Which of 13 crystals of space group C2 has a minimum direct gap of 3.020 eV, within 0.200 eV? I worked through them one at a time with HSE06@PBE calculations in GPAW 26.7.0. The crystal structures come from a prior PBEsol relaxation.

Here are the candidates with their known mean atomic mass:

| candidate | mean atomic mass (u) |
|---|---|
| In2Au2S3O3 | 76.78 |
| CdSi2GeO7 | 32.11 |
| CdHgSnSe2S2 | 93.40 |
| Al3Ga2As5 | 59.50 |
| HfSi2O6 | 36.74 |
| TeSe | 103.29 |
| Si3SeO8 | 24.27 |
| Mg2Cd2Te3Se | 91.90 |
| MgCdAs2O7 | 36.23 |
| LaYSi2O7 | 36.00 |
| HfSi5Ge6 | 62.89 |
| Zn5Te2S3 | 67.83 |
| ZrSi2Ge3N8 | 34.10 |

For crystals of space group C2, earlier results show that those with a higher mean atomic mass mostly have a smaller minimum direct gap, so I used that to guide the choice.

The first candidate is CdHgSnSe2S2, and its minimum direct gap comes out as 1.638 eV. To bring the value up, In2Au2S3O3 is chosen for its lower mean atomic mass (76.78 u). Result: 1.595 eV. That result for In2Au2S3O3 goes against the trend, so the mean atomic mass alone doesn't decide it. I continued from this point. To bring the value up, Al3Ga2As5 is chosen for its lower mean atomic mass (59.50 u). Result: 2.180 eV. A straight line through the last two results puts the target at a mean atomic mass of about 34.69 u. Of the candidates left, ZrSi2Ge3N8 comes nearest with 34.10 u, and it gives 3.127 eV. That matches 3.020 eV, so this is the crystal I was after, found in four runs.